This exercise looks for a minimum direct gap of 2.709 eV, within 0.090 eV, among 12 crystals that contain gallium. Candidates are run one after the other with r2SCAN in VASP. The geometries used here come from earlier relaxations with PBEsol. The following table gives the known mean atomic mass for each candidate.

```
candidate   structure  mean atomic mass (u)
Al2GaInN4      P4/mmm                  36.8
GaInHgTe4        Aem2                 127.9
GaAgO2           R-3m                  52.4
GaInAs2         P-4m2                  83.6
Al6GaP7           R3m                  32.0
AlGaInAs3          Cm                  72.7
AlGa2Sb2As       P3m1                  80.8
Al3GaSe6          R-3                  62.4
AlGaIn2S6       P-6m2                  51.9
LuGaN2           R-3m                  68.2
Al3GaS6            Cm                  34.3
Al2GaInN4          Pm                  36.8
```

Among crystals that contain gallium, a higher mean atomic mass has mostly gone with a smaller minimum direct gap in earlier results. The search uses this to choose candidates.

1. The first candidate is Al2GaInN4 (Pm). Its minimum direct gap comes out as 2.325 eV.
2. This is too low, so the next candidate has a lower mean atomic mass: Al6GaP7, with 32.0 u. It gives 2.628 eV.

The result matches the target of 2.709 eV, so this is the crystal sought. The search ends after two runs.